Target: an in-plane stress of 0.840 GPa ± 0.090 GPa for GaIn3Se3S (P3m1), by adjusting the biaxial strain in the (0001) plane. Calculations: PBE+D3(BJ), GPAW 26.7.0. Only the settings -1, -0.5, +0.5 and +1 % are available for runs.

At -0.5 %, the calculation gives -0.445 GPa. More stretching needs more tensile stress. With the value so far too low, the search continues at +1 %, which yields 0.836 GPa. That is close enough to the target of 0.840 GPa, and no further runs are needed.